Finding the pressure at which GaRu (CsCl type) reaches a chosen mean nearest-neighbour distance

The task is to find the pressure at which GaRu (CsCl type) has a mean nearest-neighbour distance of 2.632 Å, to within 0.001 Å, using calculations with PBE in CP2K 2026.2. You are limited to the settings 0, 1.5, 3, 4.5 and 6 GPa, and no runs can be made at values in between.

As a starting point we take 3 GPa, and the result is 2.619 Å.

Our current result is too low, and we know that pressure usually brings the atoms closer together. This tells us which side of the range to search, and the next run, with 0 GPa, gives 2.632 Å. That is close enough to the target of 2.632 Å, and the search stops after two runs.